Among 10 crystals of three elements, the aim was to find one with an elastic constant C11 of 152 GPa within 10 GPa. The elastic constant C11 was calculated for one candidate at a time with SevenNet-0+D3(BJ) in SevenNet.

The mean nearest-neighbour distance of each candidate, known from earlier calculations, is listed below.

| candidate | mean nearest-neighbour distance (Å) |
|---|---|
| Al2SeS (P-6m2) | 2.37 |
| LiTaO2 (P6_3/mmc) | 2.12 |
| GaInSe2 (P-6m2) | 2.56 |
| CsNaF2 (R-3m) | 2.59 |
| Li3Cl2F (I4/mmm) | 2.13 |
| GaInS2 (P-6m2) | 2.44 |
| SiPbAs2 (R3m) | 2.45 |
| TiPdGe (half-Heusler) | 2.55 |
| SiGe5N8 (F-43m) | 1.89 |
| BaInAs (P3m1) | 2.98 |

The choice was guided by earlier results for crystals of three elements, in which a larger mean nearest-neighbour distance mostly went with a lower elastic constant C11. Starting with LiTaO2, we obtained 317 GPa. As the last result was too high, the search moved to a larger mean nearest-neighbour distance and took TiPdGe (2.55 Å), giving 147 GPa. This matched the target of 152 GPa within the tolerance, so this crystal was the one being looked for.